**Which biaxial strain in the (001) plane gives Cs3RbCl4 (Cmmm) the wanted volume per atom**

The target is a volume per atom of 35.412 Å³ for Cs3RbCl4 (Cmmm), with a tolerance of 0.090 Å³. The setting varied is biaxial strain in the (001) plane. Each run is a PET-OMat-S calculation in UPET 0.3.1. No setting other than -1, 0, +1 and +2 % is open for a run.

At 0 %, the first result is 36.013 Å³. The value so far is too high. It is known that stretching a crystal usually gives it more volume. The next setting is therefore −1 %. It gives 35.422 Å³. This is within the tolerance of the target. The search ends.